At what shear strain between [100] and [010] does Al2Ni (P2_1/m) arrive at a mean nearest-neighbour distance of 2.4931 Å, give or take 0.0005 Å? The search below answers this with PBE calculations in VASP. Because runs can only be performed at 0, +1.12, +2.25 and +3.38 %, the question comes down to choosing among these settings.

To begin with, a run at 0 % gives 2.4998 Å. The search began at the edge of the range, where the result turned out too high. That narrowed the options to settings on one side only, and the following run, with +1.12 %, gives 2.4965 Å. Fitting a straight line to the last two points puts the target near +2.3 %. At +2.25 %, the nearest setting available, the result is 2.4930 Å. That is within the tolerance, so the search ends there, after three runs.

Here is the full set of runs, in the order in which they were performed.

| strain (%) | mean nearest-neighbour distance (Å) |
|---|---|
| 0 | 2.4998 |
| 1.12 | 2.4965 |
| 2.25 | 2.4930 |